**Tuning the mean nearest-neighbour distance of BaTiO3 (R3m) by strain along [0001] under uniaxial stress**

At which strain along [0001] under uniaxial stress does the mean nearest-neighbour distance of BaTiO3 (R3m) reach 2.0553 Å, within 0.0004 Å? Calculations with PBE in VASP 6.6.1 answer this. Calculations can be done for -2, -1, 0, +1 and +2 % and for no other setting.

First run: at 0 %, the value is 2.0578 Å.

This is too high. One run does not show which way to go. A second run at -1 % gives 2.0597 Å.

A linear estimate from the last two runs points to about +1.3 %. We run at +1 %, the closest setting available. The result is 2.0555 Å.

The result lies within the tolerance. No further runs are needed.